PBE calculations in the unnamed plane-wave code are used to identify, among 14 crystals with the zinc-blende structure, a crystal whose volume per atom equals 15.9 Å³ within 1.0 Å³. One candidate is calculated at a time. Known values of the mean atomic mass are given for all candidates in the following table.

```
candidate,mean atomic mass (u)
GdO,86.62
MgO,20.15
BeSe,43.99
GdN,85.63
BeS,20.54
RhC,57.46
ZnSe,72.18
NbAs,83.91
SnTe,123.16
InW,149.33
BeTe,68.31
PbS,119.63
PdTe,117.01
ZnTe,96.49
```

In previous results for crystals with the zinc-blende structure, the mean atomic mass and the volume per atom tend to rise together, so a higher mean atomic mass is taken to indicate a larger volume per atom when candidates are selected.

RhC is calculated first and gives 12.0 Å³. A higher mean atomic mass is sought next because the value is too low, and ZnSe, with a mean atomic mass of 72.18 u, gives 23.6 Å³. Taking a straight line through the preceding two results, a mean atomic mass near 62.41 u is predicted. Among the remaining crystals, BeTe (68.31 u) is nearest and yields 22.7 Å³. The wanted crystal could not be located among the candidates examined. It is inferred from the results and the governing rule that its mean atomic mass lies between 57.46 u and 68.31 u, a range in which no untried candidate is found. Across the three runs performed, the closest value, 12.0 Å³, was computed for RhC.